## Screening films with (11-20) faces for a desired surface energy

Which of 14 films with (11-20) faces has a surface energy of 1.65 J/m², within 0.10 J/m²? The surface energy is calculated with PBEsol in GPAW, one candidate at a time.

The table below lists the mean nearest-neighbour distance for each candidate, taken from earlier calculations.

```
candidate          crystal structure    film  mean nearest-neighbour distance (Å)
Ba2PCl(11-20)                   R-3m   6.9 Å                                 3.08
Al3NiCu(11-20)                  P3m1   4.1 Å                                 2.42
InCuAgSn(11-20)                 P3m1   4.3 Å                                 2.60
HgSnN2(11-20)                   P3m1   7.1 Å                                 2.07
BaCa2S3(11-20)                 P-3m1   6.2 Å                                 2.82
In2AsP(11-20)                    R3m   8.4 Å                                 2.55
LiCdSn(11-20)               P6_3/mmc   9.6 Å                                 2.87
Si5Pb(11-20)                    P3m1   6.0 Å                                 2.38
Nb2CN(11-20)                    P3m1   9.8 Å                                 2.00
HfTiC(11-20)                     R3m   6.3 Å                                 2.08
LuF3(11-20)                    P-3m1   7.7 Å                                 2.14
TiMoC2(11-20)                   R-3m   6.1 Å                                 2.05
Li2Si(11-20)                    R-3m   6.5 Å                                 2.47
Na2Li2TeSe(11-20)                R3m  11.8 Å                                 2.75
```

Previous calculations on films with (11-20) faces show a tendency for the surface energy to be lower when the mean nearest-neighbour distance is larger, and this informs the selection. The first candidate is HgSnN2(11-20), whose surface energy comes out as 0.82 J/m². The result falls short of the target, so the search turns to a smaller mean nearest-neighbour distance. With Nb2CN(11-20), whose mean nearest-neighbour distance is 2.00 Å, the value is 1.71 J/m². This crystal fulfils the requirement. No further candidates are examined.